# Looking through arsenic-doped crystals for the required substitution energy

My aim is a crystal among 12 arsenic-doped crystals with a substitution energy of 0.84 eV, give or take 0.09 eV. I run PET-OMat-S+D3(BJ) calculations in UPET 0.3.1 for one candidate after another.

For each candidate, the change in volume per atom from earlier calculations is listed below.

```
candidate   crystal structure                                                               defect  change in volume (%)
PtSnS4                  P-3m1                                           As-doped, cell of 24 atoms                  -1.2
Sb2TeSe2                 R-3m                                           As-doped, cell of 35 atoms                  -1.9
InP               zinc blende                                           As-doped, cell of 32 atoms                   0.7
WMo2Se3S3                  Cm                                           As-doped, cell of 27 atoms                  -0.6
In2SeS                     Pm                                           As-doped, cell of 32 atoms                   0.6
GaInSb2                    P1                                           As-doped, cell of 36 atoms                  -1.2
Al5GaN6                  P31m                                           As-doped, cell of 36 atoms                   4.6
MoSeS                   P-3m1                                           As-doped, cell of 36 atoms                  -0.1
BiSbSe2I2              Pmn2_1                                           As-doped, cell of 24 atoms                  -0.5
CsAuTe                   Pmma  As-doped, −2.4% biaxial strain in the (001) plane, cell of 24 atoms                  -0.8
Zn3Cd2SeS4                R3m                                           As-doped, cell of 30 atoms                   1.3
InSbTe2Se                 R3m                                           As-doped, cell of 35 atoms                  -1.6
```

For arsenic-doped crystals, the substitution energy is mostly higher where the change in volume per atom is larger, according to earlier results. This guided my choice. First I calculated As-doped BiSbSe2I2, and the substitution energy is 1.12 eV. Since the result is too high, I moved to As-doped CsAuTe, whose change in volume per atom is smaller at -0.8 %. The result is 1.33 eV. For As-doped CsAuTe the value moved the wrong way, contrary to what the rule of thumb suggests. So the change in volume per atom does not decide everything, and I carry on. Since the result is too high, I moved to As-doped InSbTe2Se, whose change in volume per atom is smaller at -1.6 %. The result is 0.77 eV. This crystal is the one that matches the target of 0.84 eV, so the search is complete.